**Minimum direct gap of SiGeO4 (P2_1/c) versus strain along [100] under uniaxial stress: search for a target value**

For SiGeO4 (P2_1/c), the strain along [100] under uniaxial stress giving a minimum direct gap of 2.73 eV (within 0.01 eV) is determined by LDA calculations in VASP. Structural relaxation preceded these calculations and was done with PBE. Calculations are available only at -1, -0.5, 0, +0.5 and +1 %.

The first run, at 0 %, gives 2.75 eV. This is too high, and one run does not show which way to go. A second run at -1 % gives 2.81 eV. A linear estimate from the last two runs gives about +0.33 %. The closest setting available is +0.5 %, which yields 2.73 eV. With the target of 2.73 eV met within tolerance, no further run is needed. The search took three runs.